The aim was to identify the strain along [110] under uniaxial stress at which NiAu3 (Cu3Au type) has a volume per atom of 16.402 Å³, within 0.008 Å³. To this end, MACE-MPA-0 calculations were carried out with MACE. The search is limited to the values -1.5, 0, +1.5 and +3 %, at which calculations can be performed.

A value of 16.347 Å³ resulted from the initial run at 0 %. The value obtained so far was too low. Since stretching a crystal usually gives it more volume, the search moved to +3 %, which gave 16.452 Å³.

From a straight line through the two most recent points, the target is expected at about +1.6 %. The run at +1.5 %, the nearest available setting, yielded 16.403 Å³. The deviation from the target of 16.402 Å³ is smaller than the tolerance, and the search was stopped at this point.